Crystals of space group P3m1: locating a target volume per atom

Among 16 crystals of space group P3m1, the one sought has a volume per atom of 21.21 Å³, allowing 0.70 Å³. Its volume per atom is obtained candidate by candidate with PBE in VASP. The table lists the candidates with their known mean atomic masses.

\begin{tabular}{lr}
\hline
candidate & mean atomic mass (u) \\
\hline
Ni3CuAg2 & 75.89 \\
NbCr3Be8 & 26.75 \\
ZrTi3Nb2N6 & 42.06 \\
CrMoN2 & 43.99 \\
GaAuBi2 & 171.16 \\
AuPd3SnBi & 140.65 \\
AuSn2SbSe5 & 105.67 \\
Al3SbP2 & 44.11 \\
ZrTiVN3 & 38.68 \\
WSi2GeO8 & 36.72 \\
Ba2Ti3PbO9 & 51.30 \\
PdPtPbSb & 157.62 \\
MgCd2Cu3O6 & 44.65 \\
Al3Ga2InN6 & 34.94 \\
Si3Ge4Sn & 61.69 \\
Ga6Sb2As3P & 76.47 \\
\hline
\end{tabular}

For crystals of space group P3m1, earlier results show that the volume per atom is mostly larger where the mean atomic mass is higher. This rule guides which candidate comes next. NbCr3Be8 comes first. Its volume per atom is 9.53 Å³. With the result too low, Ga6Sb2As3P is chosen for its higher mean atomic mass of 76.47 u. It returns 20.87 Å³. This crystal matches the target of 21.21 Å³ and is the one that was looked for. The search ends after two runs.